Target: an ionisation energy of 5.775 eV for CuI (zinc blende), within 0.009 eV, to be reached by adjusting the thickness of a film with (110) faces. Runs use HSE06 in VASP. Before these runs, all structures were relaxed using r2SCAN. We can run at 6.3, 8.4, 10.5 and 12.6 Å, nothing in between.

Starting at 12.6 Å: 5.600 eV.

First run at an end of the range: too low. Remaining settings all lie on one side, and 10.5 Å is next, with 5.601 eV.

The last change moved toward the target without reaching it, so 6.3 Å is next and gives 5.779 eV.

The search ends with this run, as the result lies within the tolerance.

The runs, in the sequence they were carried out:

| thickness (Å) | ionisation energy (eV) |
|---|---|
| 12.6 | 5.600 |
| 10.5 | 5.601 |
| 6.3 | 5.779 |